At which strain along [001] under uniaxial stress does the transverse strain of Ga2Au (antifluorite) reach -1.07 %, within 0.10 %? This is answered here by calculations with r2SCAN in the unnamed plane-wave code. For reference, the available settings are -2.4, -1.2, +1.2 and +2.4 %, and no others.

The search starts at -2.4 %, with a result of 1.05 %. It is known that a crystal that is stretched in one direction usually shrinks across it. With the current value too high, the next setting to try is +1.2 %, which yields -0.57 %. A linear estimate based on the two most recent runs points to about +2.3 %. Running at the nearest setting, +2.4 %, gives -1.13 %. That is close enough to the target of -1.07 %, and the search stops here.

All runs described so far appear in the following table, in the order they were carried out.

| strain (%) | transverse strain (%) |
|---|---|
| -2.4 | 1.05 |
| 1.2 | -0.57 |
| 2.4 | -1.13 |